Goal: among 11 crystals that contain gallium, find one with a minimum direct gap of 2.3 eV (tolerance 0.1 eV). Each candidate is calculated separately in GPAW at the PBEsol level. Relaxation of the structures was done separately, with PBE, before the runs listed here.

Already available for all candidates is the mean atomic mass:

```
candidate,structure,mean atomic mass (u)
Ga2CdO4,spinel,45
Ga3AsP2,P3m1,58
Li4Y3GaSe8,R3m,62
AlGa2P3,Imm2,43
ScGa2InN4,Pm,44
ScGaO3,P6_3/mmc,33
YGa2N3,P3m1,45
Sc5GaN6,C2/m,32
Sc2AlGaO6,R3,28
AlGaIn2N4,Cm,48
YAl3Ga2N6,Cm,33
```

Choice of candidate uses a trend from earlier results: among crystals that contain gallium, those with a higher mean atomic mass mostly have a smaller minimum direct gap. Starting with ScGa2InN4, the minimum direct gap comes out at 1.4 eV. The result is below target. Next comes YAl3Ga2N6, whose mean atomic mass is lower at 33 u, and it gives 2.4 eV. It meets the target of 2.3 eV. This is the crystal sought.